Finding the share of Al replaced by In at which AlN (rock salt) reaches a target band gap

The task is to find the share of Al replaced by In at which AlN (rock salt) has a band gap of 1.846 eV, to within 0.200 eV. Calculations with PBE, performed in CP2K, provide the answer. Only the settings 0, 25, 50, 75 and 100 % can be used in the calculations.

We begin at 50 % and obtain 1.067 eV. Too low so far. To find out which way the value moves, we try 0 % and obtain 4.368 eV. The runs at 0 % and 50 % fall on either side of the target, so we continue at 25 % and obtain 1.800 eV. Since this is within the tolerance, the search is complete.